### Tuning the density of BaCaTi2O6 (P4/mmm) through the biaxial strain in the (001) plane

Using rigid-ion Morse in LAMMPS 22 Jul 2025, we seek the biaxial strain in the (001) plane for which the density of BaCaTi2O6 (P4/mmm) comes to 5.097 g/cm³, allowing a tolerance of 0.006 g/cm³. Because the runs could be performed only at -0.75, 0, +0.75 and +1.5 %, the search for the wanted value is restricted to these settings.

The search opens with a run at +0.75 %, which gives 5.023 g/cm³. The value so far was too low. Because stretching a crystal usually lowers its density, the next run used −0.75 %, which gave 5.097 g/cm³. The value is therefore acceptable, and the search concludes after two runs in total.